# Isotropic strain needed for a chosen band gap in Na3Sb (P6_3/mmc)

We look for the isotropic strain at which Na3Sb (P6_3/mmc) has a band gap of 0.32 eV, within 0.01 eV. The runs use PBEsol in the unnamed code. The search is limited to 0, +0.75, +1.5, +2.25 and +3 %. Runs at other settings are not possible.

At +0.75 %, the first run gives 0.38 eV.

That is too high. We need a second point to see the trend and choose 0 %. The result is 0.43 eV.

A straight line through the last two points gives about +1.65 %. The nearest available setting is +1.5 %. It yields 0.32 eV.

That is close enough to 0.32 eV. The search stops after three runs.